## The density of TiSi4C5 (R3m) as a function of pressure: locating the target

The question for TiSi4C5 (R3m) is at which pressure its density reaches 3.52 g/cm³, within 0.01 g/cm³. We are answering it with LDA calculations in GPAW 26.7.0. Only 0, 2, 4 and 6 GPa are open to us as settings for the runs.

Starting from 0 GPa, we get 3.43 g/cm³. Our current value is too low, and pressure raises the density. That tells us which side to search, so the next setting was 2 GPa, giving 3.46 g/cm³.

A linear estimate from the last two runs points to about 6.0 GPa. The nearest available setting is 6 GPa, and it gives 3.52 g/cm³. With that inside the tolerance, we can stop. The search used three runs altogether.